Which of 13 crystals of three elements has a formation energy of -0.3123 eV/atom, within 0.0600 eV/atom? The formation energy is calculated with LDA in Quantum ESPRESSO 7.5, one candidate at a time.

The mean atomic mass of each candidate is already known:

```
candidate          mean atomic mass (u)
Na2SO4 (Fddd)                     20.29
GaAlN2 (R3m)                      31.18
Al5P2N3 (R-3m)                    23.89
LiAgS (Cmcm)                      48.96
TiTaSi2 (P4/mmm)                  71.25
Ag3AuS2 (R32)                     97.45
Y3In5N8 (Cmm2)                    59.55
GaCuO2 (P3m1)                     41.32
Zr2HfSe6 (Immm)                   92.75
CsAg4Se3 (P4/mmm)                100.16
AgSbO3 (Fd-3m)                    55.53
PdIr2Si3 (P4mm)                   95.85
Ti3Nb2N5 (R-3m)                   39.94
```

For crystals of three elements, earlier results link a higher mean atomic mass to a higher formation energy in most cases. The choice follows this rule. First candidate: PdIr2Si3. Its formation energy comes out as -0.5503 eV/atom. The result lies below the target, so CsAg4Se3 is tried next, as its mean atomic mass is higher (100.16 u). It gives -0.2976 eV/atom. The result is within the tolerance. This crystal is the one sought, found after two runs.